At which pressure does the volume per atom of LiPN2 (I-42d) reach 8.66 Å³, within 0.05 Å³? Calculations with r2SCAN in VASP answer this. The available settings are limited to 0, 5, 10, 15 and 20 GPa.

Starting at 0 GPa gives 9.23 Å³. The current value is too high. It is known that pressure lowers the volume per atom. The next setting is therefore 10 GPa, giving 8.69 Å³. The result is within the tolerance, and the search stops.